This section determines the strain along [100] under uniaxial stress that brings the volume per atom of Al2SiO5 (P-1) to 9.095 Å³ within 0.009 Å³. The calculations use r2SCAN in VASP. The setting must come from the list -2.4, -1.6, -0.8 and 0 %, as these are the only values at which a run is possible.

The first run, at -1.6 %, gives 9.070 Å³.

The value so far is too low. Since stretching a crystal usually gives it more volume, the next run moves to -0.8 %, which gives 9.116 Å³. Between the neighbouring settings -1.6 % and -0.8 % the result passes the target of 9.095 Å³, but neither of them lands within the tolerance. The nearest result belongs to -0.8 % and equals 9.116 Å³. A straight line through both results meets the target at roughly -1.17 %.